**Adjusting biaxial strain in the (001) plane to reach a target mean nearest-neighbour distance in TiTaCo3Ru3 (P4mm)**

Calculations at the PBEsol level in VASP 6.6.1 are used here to find at which biaxial strain in the (001) plane the mean nearest-neighbour distance of TiTaCo3Ru3 (P4mm) equals 2.549 Å, within 0.002 Å. The available settings are -3, -2, -1 and 0 %, and runs at settings in between are not possible.

The search begins at 0 %, which gives 2.562 Å. So far the result is too high. It is known that stretching a crystal usually moves its atoms apart. Following this, the search moves to -1 % and obtains 2.554 Å. Next, -2 % is chosen as the setting nearest to -1.6 %, where a straight line through the last two runs meets the target. It gives 2.546 Å. Neither -2 % nor -1 % is close enough, although these neighbouring settings give results on either side of 2.549 Å. Of the two, -2 % is closer, at 2.546 Å. A linear estimate between them reaches the target at roughly -1.6 %.